**Search over biaxial strain in the (001) plane for a target volume per atom of AlGa2In3P6 (Cm)**

Which biaxial strain in the (001) plane gives AlGa2In3P6 (Cm) a volume per atom of 22.405 Å³, to within 0.030 Å³? This is determined by calculations with LDA in VASP. Runs are possible at 0, +0.75, +1.5 and +2.25 % only.

Starting at 0 % gives 22.237 Å³. The current value is too low. Since stretching a crystal usually gives it more volume, the next run uses +0.75 %, which gives 22.408 Å³. This matches the target within tolerance. Two runs in total. Exactly 22.405 Å³ corresponds to roughly +0.737 %, interpolated between the runs.